Here, PBE calculations in Quantum ESPRESSO locate the strain along [100] under uniaxial stress that gives Sr2ZrRuO6 (C2/m) a volume per atom of 13.424 Å³ to within 0.008 Å³. Runs are possible at 0, +1, +2 and +3 % only.

Starting at +2 %, the calculation gives 13.367 Å³.

The value so far is too low. Since stretching a crystal usually gives it more volume, the search moves to +3 %, which gives 13.421 Å³.

This result is close enough to 13.424 Å³, and the search ends after two runs.